# Selecting from cadmium vacancies in crystals that contain sulfur by defect formation energy

Among 13 cadmium vacancies in crystals that contain sulfur, we look for one with a defect formation energy of 4.1 eV within 0.1 eV, calculating candidates one at a time with PBEsol in the unnamed code.

Previously calculated maximum shifts of a host atom of the candidates are given in the table below.

| candidate | crystal structure | defect | max. shift of a host atom (Å) |
|---|---|---|---|
| ZnCd5Te5S | P3m1 | Cd vacancy (site 4 of 5), cell of 35 atoms | 0.42 |
| Cd5TeSe2S2 | I-4m2 | Cd vacancy (next to 4 S), cell of 29 atoms | 0.19 |
| Cd5HgS6 | P3m1 | Cd vacancy (site 4 of 5), cell of 35 atoms | 0.22 |
| Cd3Hg2S5 | R3m | Cd vacancy (site 3 of 3), cell of 29 atoms | 0.23 |
| Zn2Cd2HgS5 | R3m | Cd vacancy (site 2 of 2), cell of 29 atoms | 0.22 |
| MgCd5S6 | P3m1 | Cd vacancy (site 3 of 5), cell of 47 atoms | 0.11 |
| Zn3Cd4SeS6 | R3m | Cd vacancy (site 2 of 4), cell of 41 atoms | 0.23 |
| ZnCd6Se3S4 | R3m | Cd vacancy (site 4 of 6), cell of 41 atoms | 0.17 |
| Cd2SeS | P4/mmm | Cd vacancy (next to 2 S and 4 Se), cell of 31 atoms | 0.19 |
| Cd5TeSeS3 | R3m | Cd vacancy (site 4 of 5), cell of 29 atoms | 0.37 |
| Zn2Cd5Se6S | R3m | Cd vacancy (site 5 of 5), cell of 41 atoms | 0.29 |
| MgZn2CdS4 | P3m1 | Cd vacancy, +1.5% biaxial strain in the (0001) plane, cell of 31 atoms | 0.17 |
| Zn3Cd2Se4S | R3m | Cd vacancy (next to 4 Se), cell of 29 atoms | 0.33 |

For cadmium vacancies in crystals that contain sulfur, earlier results indicate that the defect formation energy is mostly lower where the maximum shift of a host atom is larger. This guides the choice.

1. First, the Cd vacancy in Zn2Cd5Se6S is calculated, giving 3.1 eV.
2. Since the result is too low, we turn to a smaller maximum shift of a host atom and take the Cd vacancy in ZnCd6Se3S4 (0.17 Å). It gives 3.9 eV.
3. Too low. The next candidate has a smaller maximum shift of a host atom: the Cd vacancy in MgCd5S6, at 0.11 Å, gives 4.1 eV.

This is the crystal sought, and the search ends.